### Tuning the mean nearest-neighbour distance of TiNi (P2_1/m) by biaxial strain in the (010) plane

The aim of this series is to determine at which biaxial strain in the (010) plane the mean nearest-neighbour distance of TiNi (P2_1/m) reaches 2.4689 Å, within 0.0050 Å. Calculations with r2SCAN in the unnamed code are used to answer this. It should be noted that results can be obtained only at -4.5, -3, -1.5 and 0 %.

The initial run was made at 0 % and produced 2.5182 Å. Because stretching a crystal usually moves its atoms apart, a value that is too high indicates which side of the range to pursue. The run at -1.5 % was chosen on that basis and yields 2.5114 Å. As the last step did not go far enough, though in the right direction, the next setting was -4.5 %. It produced 2.4221 Å. A straight line through the last two runs reaches the target at about -2.9 %. The nearest available setting is -3 %, which gave 2.4674 Å. The search is therefore complete, having required four runs in total.

A summary of every run described above follows, listed in the order in which the runs were completed.

| strain (%) | mean nearest-neighbour distance (Å) |
|---|---|
| 0 | 2.5182 |
| -1.5 | 2.5114 |
| -4.5 | 2.4221 |
| -3 | 2.4674 |